At which strain along [111] under uniaxial stress does the uniaxial stress of AlNi (CsCl type) come to -6.425 GPa, within 0.600 GPa? We determine this with PBE in CP2K. The available settings are -2, -1, +1 and +2 %, and no others.

At -1 %, the first run yields -2.970 GPa. The current result is too high. It is known that more stretching needs more tensile stress. The search accordingly steps to -2 %, where the value becomes -6.226 GPa. The value falls within the tolerance, and the search concludes here.